Looking through crystals that contain selenium for the right density

Among 9 crystals that contain selenium, we are looking for a density of 5.017 g/cm³, within 0.090 g/cm³, calculating one candidate after another with BLYP in the unnamed plane-wave code. The table gives the known mean atomic mass of each candidate.

| candidate | mean atomic mass (u) |
|---|---|
| LaSe (rock salt) | 108.94 |
| HgSe (zinc blende) | 139.78 |
| CdSe (zinc blende) | 95.69 |
| GeSe (rock salt) | 75.80 |
| PbSe (rock salt) | 143.09 |
| MnSe (rock salt) | 66.95 |
| ZnSe (zinc blende) | 72.18 |
| BeSe (zinc blende) | 43.99 |
| SnSe (rock salt) | 98.84 |

Previous calculations on crystals that contain selenium show a pattern: where the mean atomic mass is higher, the density is mostly higher as well. This steers our choice.

Our first calculation, for BeSe, gives 4.056 g/cm³. Since we fell short, the next candidate is ZnSe, whose mean atomic mass is higher at 72.18 u. It comes out at 4.804 g/cm³. A linear estimate from the last two results points to a mean atomic mass near 80.21 u. The nearest remaining candidate is GeSe (75.80 u), which gives 5.088 g/cm³. That matches the target of 5.017 g/cm³, so this crystal is our answer and the search is done.